# Setting the band gap of HfO2 (fluorite) by varying the pressure

At which pressure does the band gap of HfO2 (fluorite) come to 3.89 eV, within 0.01 eV? This is determined with PBEsol in Quantum ESPRESSO 7.5. Calculations are available for 0, 4, 8 and 12 GPa only.

The search is started at 4 GPa, which gives 3.82 eV.
The value is too low. Since one run does not show which way to go, a second run is made at 0 GPa, giving 3.78 eV.
A linear estimate from the last two runs places the target at about 11.0 GPa, so the nearest available setting, 12 GPa, is used. It gives 3.89 eV.
The target is thus met within the tolerance after three runs.